# Which biaxial strain in the (001) plane gives TaNbRu2 (P4/mmm) the wanted Fermi velocity

Finding the biaxial strain in the (001) plane at which the Fermi velocity of TaNbRu2 (P4/mmm) is 3.61 ×10⁵ m/s, within 0.03 ×10⁵ m/s, took several PBEsol calculations in VASP, which I describe below. The settings open to us are -1.6, -0.8, 0, +0.8 and +1.6 %, and no other values can be run.

The first run, at 0 %, gave 3.96 ×10⁵ m/s. The value was too high. A single run says nothing about the direction, so the second run went to +1.6 %, where the result was 3.59 ×10⁵ m/s. Since this lies within the tolerance, the search was complete after two runs. Interpolating between the runs, exactly 3.61 ×10⁵ m/s would be reached at about +1.514 %.